Using BLYP in VASP 6.6.1, we calculate the band gap of one candidate after another from 11 crystals that contain gallium until one comes within 0.1 eV of 0.9 eV. The geometries were not relaxed with the method used here but beforehand with PBE. As a guide, the table below shows the mean atomic mass of each candidate, known beforehand.

| candidate | mean atomic mass (u) |
|---|---|
| GaCuS2 (I-42d) | 49.35 |
| Al2GaInSe6 (R3) | 71.23 |
| GaBi (P4/nmm) | 139.35 |
| Ga2Se3 (Cc) | 75.27 |
| Al2GaAs3 (I-4m2) | 58.08 |
| GaCuSeS (P-4) | 61.08 |
| GaPO4 (I-4) | 27.45 |
| GaCuAsBr (R3m) | 72.02 |
| GaCuSe2 (I-42d) | 72.80 |
| Al2GaInO6 (R3) | 33.45 |
| AlGaPN (Pmm2) | 35.42 |

Among crystals that contain gallium, a higher mean atomic mass has mostly gone together with a smaller band gap in earlier results, and this is used to choose among the candidates.

For the first candidate, GaBi, the band gap comes out at 0.0 eV. The result is below the target. We therefore move to a lower mean atomic mass and take Ga2Se3 (75.27 u), which gives 0.9 eV. This meets the target: Ga2Se3 gives 0.9 eV, found after two runs.